We searched for the pressure that brought the Fermi velocity of Y (hcp) to 2.63 ×10⁵ m/s, to within 0.01 ×10⁵ m/s, using LDA calculations in CP2K. Only a fixed set of settings was available for the simulations: 0, 1, 2 and 4 GPa.

At 0 GPa, the starting point, the result was 2.61 ×10⁵ m/s.

Since the first run, at one end of the settings, had landed too low, the remaining candidates all lay on one side of it. The calculation at 1 GPa followed and returned 2.63 ×10⁵ m/s.

This matched 2.63 ×10⁵ m/s closely enough, and the search was complete.